The question is at which biaxial strain in the (0001) plane the strain normal to the plane of Si3Ge5C2 (R3m) reaches 0.71 %, within 0.20 %. I answered it with PBEsol calculations in VASP 6.6.1. Any run would have to use one of -3, -1.5, +1.5 and +3 %.

Starting at +3 %, I got -1.26 %. The current value is too low. The relevant fact here is that a crystal that is stretched in a plane usually gets thinner across it. Following it, the next setting is -1.5 %. That run gives 0.80 %. So the answer is -1.5 %, where the result is 0.80 %. The search took two runs.